Searching crystals that contain indium for a chosen minimum direct gap

To find a minimum direct gap of 3.788 eV, within 0.100 eV, among 9 crystals that contain indium, we evaluate the candidates one at a time with vdW-DF-C09 in SIESTA 5.4.2. Earlier calculations give the formation energy of each candidate, as the table below lists.

```
candidate  structure  formation energy (eV/atom)
InSb3S6          R3m                      -0.522
In4Te2SeS       P3m1                      -0.403
InSbTeSe2        R3m                      -0.318
InF3       ReO3 type                      -2.451
ScInCu2O4       P2/m                      -1.868
GaIn2AsP2      I-4m2                      -0.207
NbInSi2O8      I-4m2                      -2.597
AlGaIn2O6      P-6m2                      -2.271
In6AsP5         P3m1                      -0.163
```

The choice follows a trend from earlier results for crystals that contain indium: those with a higher formation energy mostly have a smaller minimum direct gap.

1. The first candidate is GaIn2AsP2, and its minimum direct gap is 0.375 eV.
2. To raise the result, the next candidate is InF3, whose formation energy of -2.451 eV/atom is lower. It gives 3.781 eV.

With this result, the search has found the crystal it looks for.